# Searching crystals that contain cadmium for a chosen mean nearest-neighbour distance

Among 17 crystals that contain cadmium, we calculate the mean nearest-neighbour distance of one candidate at a time with LDA in SIESTA, looking for one within 0.03 Å of 1.65 Å. Each candidate's mean atomic mass is known in advance, as the table shows:

| candidate | structure | mean atomic mass (u) |
|---|---|---|
| CdPbO3 | R-3 | 73.52 |
| SrCdF4 | R-3m | 46.00 |
| MgCdTe2 | Pmc2_1 | 97.98 |
| Zn3CdS4 | P3m1 | 54.60 |
| Cd3SeS2 | P3m1 | 80.05 |
| CdAu2GeSe4 | I-42m | 111.86 |
| MgZnCdTeSe2 | Cmc2_1 | 81.27 |
| CdCuSb | half-Heusler | 99.24 |
| Cd2HgF6 | P-3m1 | 59.93 |
| ZnCd3Te2S2 | Cmm2 | 90.24 |
| ZnCdPt2 | P4/mmm | 141.99 |
| Zn2CdSe2S | P3m1 | 72.20 |
| Cs2CdPbI6 | Fm-3m | 134.68 |
| Cd4Te3Se | P-43m | 113.93 |
| Sc2Cd3O6 | R3m | 47.56 |
| Be3CdO4 | Pm | 25.43 |
| ZnCdSn2O4 | P4/mmm | 59.90 |

Past results for crystals that contain cadmium point the way, since a higher mean atomic mass in these crystals has mostly come with a larger mean nearest-neighbour distance.

The search begins with Zn2CdSe2S, giving 2.40 Å. That is too high, so the next pick has a lower mean atomic mass: Be3CdO4, at 25.43 u. It gives 1.65 Å. With this result, the search is over: this is the crystal we wanted, found after two runs.